## Selecting among crystals of three elements by minimum direct gap

The question to be answered is which of 13 crystals of three elements has a minimum direct gap of 1.961 eV, within 0.060 eV. The minimum direct gap is calculated for one candidate at a time with r2SCAN in the unnamed plane-wave code. Prior to these calculations, each crystal structure was relaxed with r2SCAN+rVV10.

The search is guided by the mean atomic mass, which is known for each candidate and given in the table below.

```
candidate  structure  mean atomic mass (u)
GeBi2Se4         R3m                   115
Bi4Te3S3        C2/m                   131
ZnSn3O4         P4mm                    61
ScInTe3       Cmc2_1                   109
InB3N4          Imm2                    25
Ga2BrN         P-6m2                    58
AlBN2           Pmm2                    16
MgSn3O4         P4mm                    56
Ge3Sn5O8        Imm2                    59
GeSn3O4         P4mm                    62
HfPtS4          C2/m                    84
ZrPtS4          C2/m                    69
W3MoSe8        P-6m2                   107
```

Among crystals of three elements, a higher mean atomic mass has mostly been found to go with a smaller minimum direct gap. The choice of candidates is guided accordingly.

W3MoSe8 is calculated first. The result is 1.319 eV. This is too low, so a crystal with a lower mean atomic mass is taken next: HfPtS4, whose mean atomic mass is 84 u. It gives 1.086 eV. The result for HfPtS4 has moved away from the target, contrary to the rule of thumb, so the mean atomic mass is evidently not all that matters. The search is nevertheless continued. Since the result falls short of the target, the next candidate should have a lower mean atomic mass. MgSn3O4 is chosen (56 u), and 2.002 eV is obtained. Since the target of 1.961 eV is met within the tolerance, this crystal is taken as the answer.